We have 13 crystals of space group Cmmm, and we want the one whose formation energy comes to -1.76 eV/atom, give or take 0.10 eV/atom. Each candidate gets its own PBE calculation in VASP. Earlier calculations give us the mean nearest-neighbour distance of every candidate, as listed here:

| candidate | mean nearest-neighbour distance (Å) |
|---|---|
| ZrTaSi2 | 2.64 |
| TiRuO4 | 1.97 |
| TiNbV2O8 | 1.96 |
| GeSn3O8 | 2.00 |
| Fe4PdRu | 2.47 |
| Co3Pd | 2.58 |
| Co3WSi8 | 2.33 |
| Al6CoRh5 | 2.56 |
| Si3GeO8 | 1.79 |
| TiTa2Co9 | 2.54 |
| Fe3Co2Ni | 2.46 |
| TaGa | 2.78 |
| BiVO4 | 1.96 |

Among crystals of space group Cmmm, earlier results show that a larger mean nearest-neighbour distance mostly comes with a higher formation energy. This guides which candidate we try next. We begin with Fe4PdRu. The calculation gives 0.11 eV/atom. The result exceeds the target. The next choice, Si3GeO8, has a smaller mean nearest-neighbour distance of 1.79 Å and gives -2.35 eV/atom. This is below the target. The next crystal is TiRuO4, whose mean nearest-neighbour distance of 1.97 Å is larger. It gives -1.97 eV/atom. A straight line through the last two results puts the target at a mean nearest-neighbour distance of about 2.07 Å. Of the crystals left, GeSn3O8 comes closest with 2.00 Å, and it gives -1.61 eV/atom. One thing to write down before we move on: this search finished without a hit. The rule we searched by and the numbers so far both point to a mean nearest-neighbour distance between 1.97 Å and 2.00 Å, yet none of the candidates left untried has one in that range. Of everything we ran, GeSn3O8 came closest, at -1.61 eV/atom.